Which of the films that contain silver has the wanted ionisation energy

Here, 11 films that contain silver are candidates, and the task is to find one whose ionisation energy is 2.54 eV, within 0.05 eV. Ionisation energy is calculated for each in turn with r2SCAN in the unnamed plane-wave code.

Values of the mean nearest-neighbour distance from earlier calculations are collected below for all candidates.

| candidate | crystal structure | film | mean nearest-neighbour distance (Å) |
|---|---|---|---|
| InAg2BS4(100) | I-4 | 8.3 Å | 2.12 |
| GaInAg2Se4(100) | I-4 | 9.0 Å | 2.45 |
| BaTiAg2S4(010) | I222 | 3.5 Å | 2.43 |
| CdAg2SiS4(100) | I-42m | 5.5 Å | 2.24 |
| CuAgI2(11-20) | P3m1 | 10.8 Å | 2.62 |
| ZnGaAgSe3(010) | Cm | 10.0 Å | 2.42 |
| Ag2SO3(001) | P2_1/c | 4.7 Å | 1.74 |
| Cs3K2AgSb2(11-20) | R-3m | 9.3 Å | 3.23 |
| Ag2SnSeS2(100) | Cmc2_1 | 18.3 Å | 2.45 |
| AlAgSe2(110) | I-42d | 4.3 Å | 2.39 |
| Ag2O3(010) | Fdd2 | 9.7 Å | 1.97 |

For films that contain silver, earlier results indicate that the ionisation energy is mostly lower where the mean nearest-neighbour distance is larger, which informs the choice of candidate.

The first candidate is Ag2SO3(001), with an ionisation energy of 6.09 eV. Cs3K2AgSb2(11-20) follows, as its mean nearest-neighbour distance of 3.23 Å is larger and the last result was too high. The result is 2.56 eV. Here the result falls within the tolerance, identifying this crystal as the one looked for.